Screening crystals of space group Pmmm that contain silicon for a target mean nearest-neighbour distance

The question is which of 15 crystals of space group Pmmm that contain silicon has a mean nearest-neighbour distance of 2.73 Å, within 0.03 Å. I answer it by calculating the candidates one after another with PET-OMat-S in UPET 0.3.1.

For every candidate I already have the mean atomic mass, given in this table.

| candidate | mean atomic mass (u) |
|---|---|
| ZrTi3Si4 | 43.40 |
| TiIrSi2 | 74.06 |
| HfTi2V2Si3 | 57.55 |
| ZrNb3Si4 | 60.29 |
| Hf4SiGeSn2O16 | 54.50 |
| ZrTi2VSi4 | 43.78 |
| TaNbSi2 | 82.51 |
| ZrHf3Si4 | 92.38 |
| HfTi2NbSi4 | 59.93 |
| Co3RuSi8 | 41.88 |
| SiSn3O8 | 42.68 |
| NbVSi2 | 50.00 |
| ZrHfSi2O8 | 37.82 |
| Ti2V2PdSi3 | 48.54 |
| HfTiSiGe | 81.77 |

Among crystals of space group Pmmm that contain silicon, earlier results show that a higher mean atomic mass mostly goes with a larger mean nearest-neighbour distance. I let this guide which candidate to try. The first calculation, for TaNbSi2, gives 2.60 Å. The value is below the target. I therefore chose ZrHf3Si4, with its higher mean atomic mass of 92.38 u, and got 2.71 Å. I therefore ended the search here, since this is the crystal I set out to find.